At which strain along [110] under uniaxial stress does the volume per atom of SrScB4C4 (P4/m) come to 10.431 Å³, within 0.009 Å³? Calculations with PET-OMat-S in UPET 0.3.1 answer this. Runs are available only at the following settings: -3, -2, -1 and 0 %.

The first run, at 0 %, gives 10.545 Å³.
Stretching a crystal usually gives it more volume. With the value too high, this points to -1 % as the next setting. Result: 10.484 Å³.
A straight line through the last two runs reaches the target at about -1.9 %. The nearest available setting is -2 %, which gives 10.426 Å³.
This is within tolerance of the target, and the search ends.